**Finding the pressure that gives Al3BN4 (P3m1) the wanted lattice parameter c**

Using LDA in ABINIT, we look for the pressure at which Al3BN4 (P3m1) reaches a lattice parameter c of 9.531 Å, allowing 0.004 Å either way. Runs can only be done at the following settings: 0, 2, 4 and 6 GPa.

Starting at 0 GPa, we get 9.578 Å. Running 2 GPa next gives 9.554 Å. The choice of side comes from the fact that pressure usually shortens the lattice parameters, and the value before it was too high.

Drawing a straight line through the last two results puts the target near 3.9 GPa. We run the closest setting, 4 GPa, and get 9.531 Å. This is close enough to the target of 9.531 Å, which ends the search after three runs.

All runs mentioned so far are listed below in the order they were carried out.

| pressure (GPa) | c (Å) |
|---|---|
| 0 | 9.578 |
| 2 | 9.554 |
| 4 | 9.531 |